**Search for a target minimum direct gap among crystals of space group Fddd that contain oxygen**

To find which of 8 crystals of space group Fddd that contain oxygen had a minimum direct gap of 1.5 eV (tolerance 0.2 eV), I calculated the minimum direct gap candidate by candidate using VASP with PBEsol. Values of formation energy for all candidates were available from earlier calculations, as follows:

| candidate | formation energy (eV/atom) |
|---|---|
| Na2SO4 | -1.91 |
| Ag2SeO4 | -0.46 |
| K3Ca2SbO6 | -2.13 |
| MgMn2O4 | -2.03 |
| Ag2SO4 | -0.91 |
| SnO2 | -1.29 |
| BiOF | -1.85 |
| SiO2 | -2.87 |

Among crystals of space group Fddd that contain oxygen, earlier results showed formation energy and minimum direct gap mostly moving in opposite directions: a higher formation energy usually meant a smaller minimum direct gap. This guided the choice.

1. My first pick was SnO2, with a result of 2.0 eV.
2. Too high, so I moved to a higher formation energy and tried Ag2SO4, whose formation energy is -0.91 eV/atom. The result was 1.4 eV.

That matched the target of 1.5 eV within the tolerance, which made this crystal the answer.